## Finding a crystal with a chosen electronic permittivity among crystals of four elements

Which of 12 crystals of four elements has an electronic permittivity of 4.3, within 0.1? The electronic permittivity is calculated with PBE in VASP, one candidate at a time. We start from known values. The minimum direct gap of each candidate has been calculated before, and the table shows the results.

| candidate | structure | minimum direct gap (eV) |
|---|---|---|
| NaTi2BiO6 | P4mm | 2.42 |
| ZrHfTiO6 | P3m1 | 1.97 |
| Ti4SN4O | Cm | 2.01 |
| La2AlBiO6 | R-3 | 2.36 |
| LaLuAl2O6 | I-42m | 3.91 |
| NbCu3Se3S | R3m | 1.86 |
| HfTiPb2O6 | Fm-3m | 2.55 |
| BaCaTi2O6 | Amm2 | 2.62 |
| SrZr2PbO6 | P4mm | 3.34 |
| ZnCdC2O6 | R-3 | 3.93 |
| SrTi2SnO6 | Fm-3m | 1.62 |
| Sr2HfSnO6 | P4/mbm | 2.70 |

Since earlier results for crystals of four elements show the electronic permittivity mostly falling as the minimum direct gap rises, we choose candidates with this in mind.

1. The first candidate is La2AlBiO6, and its electronic permittivity comes out as 5.3.
2. This is too high, so we turn to a crystal with a larger minimum direct gap: Sr2HfSnO6, with 2.70 eV. It gives 4.3.

The result fits the target of 4.3, so this is the crystal we wanted. In all, the search took two runs.